## Share of Ca replaced by La and the bulk modulus of Ca (fcc)

Calculations with PBEsol in VASP show at which share of Ca replaced by La the bulk modulus of Ca (fcc) comes to 24.24 GPa, within 0.40 GPa. The calculations can be done at 0, 50, 75 and 100 % only.

The first run, at 0 %, gives 18.02 GPa. The search started from an extreme setting. That run gave a value that was too low. All remaining settings therefore lie on one side. The next choice was 50 %, which gave 24.14 GPa. This matches the target within the tolerance, so the search ends after two runs.